Among 10 crystals of space group P6_3/mmc, one with a minimum direct gap of 1.90 eV (tolerance 0.10 eV) is sought. Candidates are calculated one after the other with optB88-vdW in CP2K 2026.2. For all candidates, the mean atomic mass is known in advance. The values are as follows.

```
candidate  mean atomic mass (u)
Na3Sb                        48
Li3Sb                        36
LiH                           4
NaH                          12
Si                           28
AlAuO2                       64
K3Sb                         60
MoS2                         53
WSe2                        114
LiTaSe2                      86
```

Among crystals of space group P6_3/mmc, a higher mean atomic mass has mostly gone together with a smaller minimum direct gap in earlier results. The search uses this as a guide.

Starting with MoS2, we obtain a minimum direct gap of 1.59 eV. Since the value is too low, the next candidate is Na3Sb, with a lower mean atomic mass of 48 u. Its result is 0.48 eV. The result for Na3Sb moved away from the target, against the rule of thumb. The mean atomic mass is evidently not all that counts, and the search continues. To bring the value up, we go to a lower mean atomic mass. The candidate NaH, at 12 u, gives 4.27 eV. From a linear estimate through the last two results, the target lies near a mean atomic mass of 35 u. The closest remaining candidate is Li3Sb, at 36 u, which gives 1.93 eV. It matches the target of 1.90 eV within the tolerance, and the search stops after four runs.